## Setting the density of Ge3Sn2 (Cm) by means of biaxial strain in the (001) plane

Runs with r2SCAN in VASP 6.6.1 are used to find the biaxial strain in the (001) plane at which Ge3Sn2 (Cm) reaches a density of 5.438 g/cm³. A deviation of up to 0.008 g/cm³ is accepted. Calculations are available only at 0, +0.75, +1.5 and +2.25 %.

A first calculation at 0 % yields 5.497 g/cm³. A result that is too high calls for a change of setting. The change is chosen because stretching a crystal usually lowers its density. +1.5 % is taken next. It yields 5.387 g/cm³. A linear estimate from the last two runs puts the target near +0.80 %. The closest setting that can be used is +0.75 %. The run there gives 5.442 g/cm³. This is within the tolerance. The search ends here.